This section determines the strain along [111] under uniaxial stress at which BaTiO3 (cubic perovskite) has a density of 6.354 g/cm³, within 0.010 g/cm³, using LDA in SIESTA 5.4.2. Calculations can only be run at -3, -1.5, 0, +1.5 and +3 %.

At 0 %, the first run gives 6.307 g/cm³.

It is known that stretching a crystal usually lowers its density. As the current value is too low, the next setting is -3 %, and it gives 6.414 g/cm³.

A straight line through the last two runs reaches the target at about -1.3 %. The nearest available setting is -1.5 %, which gives 6.360 g/cm³.

The target of 6.354 g/cm³ is met within the tolerance, and no further runs are needed.